We sought the crystal among 8 crystals of space group P-43m that contain germanium whose elastic constant C12 is 49.4 GPa, within 3.0 GPa. The elastic constant C12 was calculated for one candidate at a time with PET-OMAD-S in UPET.

The following table reports, for each candidate, the volume per atom obtained in earlier calculations.

```
candidate  volume per atom (Å³)
Si3Ge5                     21.6
Si5Ge3                     20.9
Ta4GeC3                    15.9
Ti4GeC3                    15.0
Ge7Sn                      24.2
Ge3C5                      10.1
SiGe7                      22.4
GeSn4C3                    18.7
```

Earlier results for crystals of space group P-43m that contain germanium show that those with a larger volume per atom mostly have a lower elastic constant C12. This trend guides the choice of candidates. The first calculation, for Si5Ge3, gave 57.1 GPa. Since the value was above the target, we chose a crystal with a larger volume per atom. The choice was Si3Ge5, at 21.6 Å³, which gave 50.4 GPa. It is therefore the crystal that was looked for. The search required two runs.